**Screening crystals of space group Fm-3m by band gap**

Candidates: 15 crystals of space group Fm-3m. Target band gap: 1.824 eV, within 0.100 eV. Method: PW91 in GPAW, one candidate at a time.

The mean nearest-neighbour distance of every candidate is known from earlier calculations. It is listed below.

| candidate | mean nearest-neighbour distance (Å) |
|---|---|
| Ge3Sn | 3.03 |
| Sr2HfTiO6 | 2.16 |
| Fe3Sn | 2.61 |
| Sr2MoPbO6 | 2.19 |
| K3Ba | 4.51 |
| Sr2TiSnO6 | 2.15 |
| Cs2SnI6 | 3.21 |
| W3Mo | 2.75 |
| Cs2SnCl6 | 2.77 |
| BaCaSn2O6 | 2.23 |
| K2TaNbO6 | 2.17 |
| Sr2CaMoO6 | 2.15 |
| Si3Sn | 2.88 |
| Mg2OsH6 | 1.84 |
| Cs2HfCl6 | 2.76 |

The choice is guided by earlier results for crystals of space group Fm-3m. There, a larger mean nearest-neighbour distance usually means a smaller band gap.

Candidate one is Sr2HfTiO6. Result: 2.507 eV.

Too high. Fe3Sn, with a larger mean nearest-neighbour distance of 2.61 Å, comes next. It yields 0.000 eV.

A straight line through the last two results points to a mean nearest-neighbour distance of roughly 2.28 Å. Among those left, BaCaSn2O6 is nearest with 2.23 Å. Its result is 0.991 eV.

The value lies below the target. A candidate with a smaller mean nearest-neighbour distance is needed. K2TaNbO6, at 2.17 Å, gives 1.795 eV.

This is the crystal that was looked for. The search took four runs.